The task was to determine at which strain along [001] under uniaxial stress Ge (diamond) has a minimum optical phonon frequency of 229.5 cm⁻¹ to within 0.4 cm⁻¹. I answered it with GFN1-xTB runs in tblite. My runs are restricted to a fixed set of settings, namely -2, -1, +1 and +2 %.

I began with a run at +2 %, which gave 222.5 cm⁻¹. I started at the end of the available range and got a value that was too low. That leaves only the settings on one side, and I continued with +1 %, which gave 224.9 cm⁻¹. From a straight line through the last two runs I expected the target near -0.9 %. The run at -1 %, the nearest setting, gave 229.2 cm⁻¹. The result lies within the tolerance of the target, so no further runs are needed.

I summarize the runs in the table that follows, keeping the order in which they were run.

| strain (%) | min. optical phonon at Γ (cm⁻¹) |
|---|---|
| 2 | 222.5 |
| 1 | 224.9 |
| -1 | 229.2 |